For FeNi (P4/mmm), the biaxial strain in the (001) plane giving a volume per atom of 11.292 Å³, with a tolerance of 0.020 Å³, was searched for. The calculations were carried out at the PET-OMat-S level using UPET. Runs are available at -2, -1, 0, +1 and +2 % only.

At 0 %, a value of 11.193 Å³ was obtained in the first run.

A value that is too low has been obtained up to this point. Since stretching a crystal usually gives it more volume, the setting +1 % is selected next, and the result is 11.302 Å³.

The target of 11.292 Å³ is thus met within the tolerance, and the search is ended after two runs.

Interpolation between the runs places the exact target of 11.292 Å³ at about +0.91 %.